### La (fcc): adjusting the share of La replaced by Y to obtain a set transverse speed of sound

I wanted to know at which share of La replaced by Y the transverse speed of sound of La (fcc) would come to 1.906 km/s, within 0.007 km/s. This was worked out with PBEsol calculations in VASP 6.6.1. Because runs were possible at 25, 50, 75 and 100 % only, the search was restricted to this set of settings.

The search began at 25 %, with a result of 1.803 km/s. The value from the first run was too low, and that run had been made at one end of the range of settings. This left only settings on one side, and of these 75 % was run next, giving 1.926 km/s. Because the target lay between the values at 25 % and 75 %, the next run was placed at 50 %, in between, and it gave 1.893 km/s. The search stopped with no setting inside the tolerance. Between the neighbouring settings 50 % and 75 % the result passed 1.906 km/s, but neither point was near enough. The closest was 50 %, which gave 1.893 km/s. Drawing a straight line between the two results gave roughly 60 % for the target.